Which biaxial strain in the (0001) plane gives AlGa5N6 (P3m1) a band gap of 3.475 eV, within 0.010 eV, is determined here by calculations with G0W0@PBE in VASP. The structures used here had been relaxed beforehand with PBEsol. Runs could be performed at -2.4, -1.2, 0 and +1.2 % and at no other settings.

To begin with, a run at 0 % gives 3.417 eV. The value falls short of the target, and with only one run the direction is unknown. A second run at −2.4 % gives 3.509 eV. By a linear estimate from the last two runs, the target lies at about −1.5 %. At −1.2 %, the nearest setting available, the value is 3.481 eV. With 3.481 eV at −1.2 %, the search ends after three runs.